We calculate the Young's modulus of 13 crystals of two elements one by one with PBE in VASP until one lands within 10.00 GPa of 143.23 GPa.

The following table gives the volume per atom of the candidates, taken from earlier calculations.

| candidate | structure | volume per atom (Å³) |
|---|---|---|
| TaCr | Cmmm | 15.1 |
| BeTe | wurtzite | 22.8 |
| PtSi | NiAs type | 16.1 |
| Ta7Nb | Im-3m | 18.3 |
| HfAl3 | I4/mmm | 17.2 |
| SiGe2 | P3m1 | 22.5 |
| ScSb | P6_3/mmc | 31.7 |
| CdAg | WC type | 19.6 |
| AlH3 | R-3c | 8.6 |
| Mg2Ge | antifluorite | 22.0 |
| PtP2 | Pa-3 | 15.8 |
| HgTe | P3_221 | 33.7 |
| NiRu2 | CdI2 type | 13.0 |

Within crystals of two elements, a larger volume per atom mostly means a lower Young's modulus, as earlier results show. This trend steers the selection. We start with ScSb, which gives 31.55 GPa. That is too low, so the next candidate has a smaller volume per atom: BeTe, at 22.8 Å³. It gives 97.14 GPa. Fitting a straight line to the last two points gives a volume per atom of roughly 16.5 Å³. Of the remaining crystals, PtSi comes closest at 16.1 Å³. It yields 147.58 GPa. This crystal fits the target of 143.23 GPa, and the search stops here.